Using the unnamed code with PBEsol, we locate the share of Ga replaced by Cd at which Ga3Pt2 (P-3m1) reaches a distance to the site's neighbours of 2.7120 Å to within 0.0010 Å. The available settings are limited to 0, 3.7, 5.56 and 11.11 %.

Our starting point is 0 %, with a result of 2.5883 Å. The result at the extreme setting lies below the target, which leaves settings on a single side. Of these, 5.56 % is the next to run, and it returns 2.7150 Å. The target lies between the results at 0 % and 5.56 %, so we next run 3.7 %, which lies between them. It gives 2.7116 Å. At 3.7 %, the value of 2.7116 Å lies within the tolerance, so the search stops here after three runs. Interpolation between the runs gives about 3.92 % as the setting for exactly 2.7120 Å.